For Mg2ZnO3 (I4/mmm), I searched for the biaxial strain in the (100) plane that sets its density to 4.66 g/cm³, within 0.01 g/cm³, using PBEsol in VASP. Only the following settings could be computed: -1, -0.5, 0, +0.5 and +1 %.

At 0 %, the result is 4.73 g/cm³. So far the value was too high. It is well established that stretching a crystal usually lowers its density, so the next setting to try was +0.5 %, and it gave 4.69 g/cm³. A straight line through the last two runs reaches the target at about +0.88 %. The nearest setting available is +1 %, and it gives 4.66 g/cm³. That is close enough to the target of 4.66 g/cm³, so the search ends after three runs.